Let us find the strain along [110] under uniaxial stress at which ZnCd3Te4 (P-43m) reaches a mean nearest-neighbour distance of 2.6924 Å, to within 0.0009 Å. We try settings one at a time, calculating each with LAMMPS 22 Jul 2025 at the bond-order level. Only the settings -3.6, -2.4, -1.2 and 0 % are open to us, so we work with these.

At 0 %, the first calculation gives 2.7052 Å. So far the result is too high. Here it helps that stretching a crystal usually moves its atoms apart. Following that, we move to -1.2 %, which gives 2.6986 Å. Using a linear estimate through the last two points gives about -2.3 %. The nearest setting is -2.4 %, and there the value is 2.6929 Å. That is within the tolerance of the target, so no further runs are needed.

The table below lists every run described above, in the order in which it was made.

```
strain (%)  mean nearest-neighbour distance (Å)
0                                        2.7052
-1.2                                     2.6986
-2.4                                     2.6929
```